Here we search 11 films with (001) faces for a maximum atomic spin moment of 2.772 μB within 0.100 μB. We run AM05 calculations in SIESTA, one candidate after the other. The structures used here had already been relaxed with another method, PBE. Earlier calculations provide the density of states near the Fermi level for all candidates, listed here.

| candidate | crystal structure | film | DOS within 0.2 eV of the Fermi level (states/eV per atom) |
|---|---|---|---|
| Cr2Fe3Sb10(001) | – | 8 Å, Cr at the surface | 1.018 |
| Fe3Ni2Sb10(001) | – | 8 Å, Ni at the surface | 0.922 |
| Ti4PtSi3(001) | – | 10 Å, Pt at the surface | 0.936 |
| Fe3Co2Sb10(001) | – | 8 Å, Co at the surface | 1.026 |
| FeSb2(001) | – | 8 Å, Fe at the surface | 1.032 |
| Fe2Ni2Pt(001) | – | 13 Å, Pt at the surface | 0.963 |
| Al6Co2Cu4Pt3(001) | – | 13 Å, Co at the surface | 0.662 |
| Ti4AlSi3(001) | – | 10 Å, Al at the surface | 0.825 |
| Fe4Co(001) | I4/mmm | 7.1 Å | 1.217 |
| Ti4Si3Sn(001) | – | 10 Å, Sn at the surface | 0.623 |
| Fe2Ni2Pd(001) | – | 13 Å, Pd at the surface | 0.947 |

The search is guided by a trend seen in earlier results for films with (001) faces, where a higher density of states near the Fermi level mostly goes with a larger maximum atomic spin moment.

The search starts at Ti4PtSi3(001), and the maximum atomic spin moment we obtain is 0.335 μB. Since we are below the target, we move to a higher density of states near the Fermi level. The candidate is Fe4Co(001) (1.217 states/eV per atom), and it gives 3.052 μB. Since we are above the target, we move to a lower density of states near the Fermi level. The candidate is FeSb2(001) (1.032 states/eV per atom), and it gives 2.480 μB. After three runs, the search ends without a match. The results so far, together with the rule that guided the search, place the wanted crystal at a density of states near the Fermi level between 1.032 states/eV per atom and 1.217 states/eV per atom, but none of the untried candidates falls in that range. The closest result was that of Fe4Co(001), at 3.052 μB.